**Screening crystals of three elements for a chosen band gap**

Among 9 crystals of three elements, I searched for one with a band gap within 0.1 eV of 2.7 eV, calculating the candidates one at a time with revTPSS in VASP 6.6.1. For the structures I relied on a prior relaxation with PBE. The mean atomic mass of each candidate is already known and is listed below.

```
candidate                  mean atomic mass (u)
Si3Ge5C4 (Pm)                                41
Mg3Al2N4 (C2/c)                              20
Mg3ZnO4 (Cmmm)                               25
HfSnSe4 (Cmmm)                              102
ZrTi3Si4 (Pm)                                43
AuPdSb8 (C222)                              128
Al3As2N (I-4m2)                              41
LaScO3 (cubic perovskite)                    46
CaSnSe2 (R-3m)                               79
```

I relied on a trend seen in earlier results for crystals of three elements: where the mean atomic mass is higher, the band gap mostly falls.

The first candidate is CaSnSe2, and its band gap comes out as 1.0 eV. Too low, so I looked for a lower mean atomic mass and took Si3Ge5C4 (41 u). The result is 0.0 eV. Against the rule of thumb, Si3Ge5C4 took the result further from the target. The mean atomic mass alone does not decide the outcome, and the search goes on. Since the result is too low, the next candidate has a lower mean atomic mass. I chose Mg3Al2N4 (20 u), which gives 2.7 eV. So this is the crystal that the search was meant to find, reached after three runs.